This section searches for the biaxial strain in the (11-20) plane that gives SnPb2Se2S (P3m1) a volume per atom of 28.079 Å³, within 0.050 Å³, using MACE-MPA-0 in MACE 0.3.16. Runs are limited to -2.4, -1.6, -0.8 and 0 %, and no other setting can be chosen.

A first run at 0 % yields 28.419 Å³. The current value is too high. Since stretching a crystal usually gives it more volume, the next setting has to lie on the side that corrects this, which is −0.8 %. It gives 28.168 Å³. Still short of the target after a step in the right direction, we go on to −1.6 %. The result is 27.920 Å³. At this point the search has run out of settings to try. The results for −1.6 % and −0.8 %, which sit next to each other, lie on either side of 28.079 Å³, but both fall outside the tolerance. We report −0.8 % as the closest, with 28.168 Å³, and note that linear interpolation would place the target near −1.09 %.